**Screening nitrogen-doped crystals that contain carbon for a target substitution energy**

This search covers 11 nitrogen-doped crystals that contain carbon. We seek a substitution energy of −2.4 eV within 0.1 eV. Each candidate is calculated in turn with PBEsol in Quantum ESPRESSO.

Known values of distance to the site's neighbours from earlier calculations:

| candidate | crystal structure | defect | mean distance to neighbours (Å) |
|---|---|---|---|
| Ti4AlInC2 | P-6m2 | N-doped, cell of 32 atoms | 2.080 |
| Ti2Si3C5 | Cm | N-doped, cell of 30 atoms | 1.926 |
| Si4SnC5 | Cm | N-doped, cell of 30 atoms | 1.829 |
| ZrC | rock salt | N-doped, cell of 32 atoms | 2.330 |
| Si3Ge2Sn2C3 | P3m1 | N-doped, cell of 30 atoms | 1.818 |
| TaC | rock salt | N-doped, cell of 32 atoms | 2.276 |
| SiC | P6_3mc | N-doped, cell of 32 atoms | 1.917 |
| Si3GeC2 | C222_1 | N-doped, cell of 24 atoms | 1.938 |
| LaC2 | I4/mmm | N-doped, cell of 24 atoms | 1.268 |
| Hf3TiC4 | Pm-3m | N-doped, cell of 32 atoms | 2.276 |
| MgCO3 | R-3c | N-doped, cell of 30 atoms | 1.314 |

For nitrogen-doped crystals that contain carbon, distance to the site's neighbours and substitution energy mostly move in opposite directions in earlier results. A larger distance to the site's neighbours therefore suggests a lower substitution energy. The first candidate is N-doped Ti4AlInC2. Its substitution energy comes out at −2.2 eV. This is too high, so a crystal with a larger distance to the site's neighbours is next: N-doped TaC, with 2.276 Å. It gives −1.1 eV. For N-doped TaC, the value went the wrong way. The distance to the site's neighbours alone does not decide the result. We continue. Since the value is too high, we try N-doped ZrC. Its distance to the site's neighbours of 2.330 Å is larger. The result is −2.4 eV. This is the crystal sought. In total, three runs were made.